# A target maximum atomic spin moment in crystals of space group P6_3/mmc

The goal: among 8 crystals of space group P6_3/mmc, find a maximum atomic spin moment of 2.21 μB. Within 0.10 μB is fine. The maximum atomic spin moment comes from PBEsol, run in the unnamed plane-wave code, candidate by candidate.

Earlier calculations gave the density of states near the Fermi level for every candidate. The table lists them.

```
candidate  DOS within 0.2 eV of the Fermi level (states/eV per atom)
Fe2Ge                                                           0.95
Mn3Ge                                                           1.29
MnNiSn                                                          0.70
LiTi2                                                           1.53
MgTi2                                                           1.77
MnNiGe                                                          0.66
MnGaNi                                                          0.57
BaVS3                                                           0.72
```

For crystals of space group P6_3/mmc, a higher density of states near the Fermi level mostly goes with a smaller maximum atomic spin moment. That is what earlier results show. So it guides our choice.

1. First candidate: Mn3Ge. Result: 1.46 μB.
2. Below target. Next is Fe2Ge, whose density of states near the Fermi level is lower, at 0.95 states/eV per atom. We get 2.25 μB.

This crystal fits. The search ends here.